At which pressure does the density of SnSO4 (Pnma) reach 4.591 g/cm³, within 0.030 g/cm³? Calculations with rVV10 in the unnamed code answer this. Calculations can be done at 0, 3, 6 and 9 GPa and at no other setting.

Starting at 0 GPa, the result is 4.292 g/cm³. It is known that pressure raises the density. With the current value too low, the search continues at 3 GPa, which yields 4.593 g/cm³.

With this value the target of 4.591 g/cm³ is met, and no further run is needed. Interpolation between the runs places an exact value of 4.591 g/cm³ at about 2.98 GPa.